For Hg6Si2O7 (C2/m), the goal is a minimum direct gap of 1.790 eV within 0.030 eV, and the biaxial strain in the (010) plane that gives it is sought through PBE+D3(BJ) calculations in CP2K 2026.2. The crystal structures had been relaxed with PBEsol before these calculations. The available settings were limited to -2, -1, 0, +1 and +2 %.

At 0 %, the first run yields 1.613 eV.

This is too low, and one run does not show which way to go, so a second run is made at -1 %. It gives 1.772 eV. With this value inside the tolerance, the search stops after two runs.